Calculations with PBE in GPAW 26.7.0 are used to answer one question: at which strain along [0001] under uniaxial stress does AlB2AsP2 (P3m1) reach a maximum zone-centre phonon frequency without LO shift of 707.6 cm⁻¹, within 2.0 cm⁻¹? Not every setting can be computed. The runs are limited to -1.2, 0, +1.2 and +2.4 %.

Our first run is at 0 %. It yields 739.9 cm⁻¹. The result is too high, but one point alone does not show the direction. A second run at +2.4 % gives 708.8 cm⁻¹. This meets the target of 707.6 cm⁻¹ within the tolerance. The search took two runs.